We want to find the share of Si replaced by Ga at which HfTiSi4 (Amm2) has a lattice parameter c of 14.063 Å, with a tolerance of 0.001 Å. To do this, we run PET-OMat-S calculations in UPET 0.3.1 at several settings. Only a fixed set of settings is available for the runs, namely 0, 5, 12.5 and 25 %.

The first run, at 0 %, gives 14.069 Å. With the starting setting at one extreme and its result too high, the remaining options all lay in one direction. Following that direction, 5 % was run next and gave 14.063 Å. This result meets the target within the tolerance, so we stopped the search at this point.